### Which share of Se replaced by S gives the wanted lattice parameter b for Bi2Sb2Te3Se3 (single layer)

I want the share of Se replaced by S at which the lattice parameter b of Bi2Sb2Te3Se3 (single layer) reaches 7.249 Å, within 0.005 Å. I calculate it with MACE-MPA-0+D3(BJ) in MACE 0.3.16. Runs are possible at 0, 33.3, 66.7 and 100 % only.

I begin with 100 % and get 7.234 Å. Since the first run sat at an extreme setting and gave too low a value, only one direction is left to search. The next run used 66.7 %. It gave 7.251 Å. That is within the tolerance, so I stop here.